# Setting the mean nearest-neighbour distance of TiO (P-62m) by varying the biaxial strain in the (0001) plane

We determine the biaxial strain in the (0001) plane at which TiO (P-62m) has a mean nearest-neighbour distance of 1.993 Å. The tolerance is 0.002 Å. Calculations use HSE06 as implemented in the unnamed plane-wave code. Calculations are available only at -1.5, -0.75, 0, +0.75 and +1.5 %.

At 0 %, the first calculation yields 1.996 Å.

The result to date is too high. The next step follows from the fact that stretching a crystal usually moves its atoms apart. Setting -0.75 % gives 1.988 Å.

No available setting meets the target. The neighbouring settings -0.75 % and 0 % bracket 1.993 Å, but both miss the tolerance. 0 % comes closest and gives 1.996 Å. A straight line between the two results crosses the target near -0.28 %.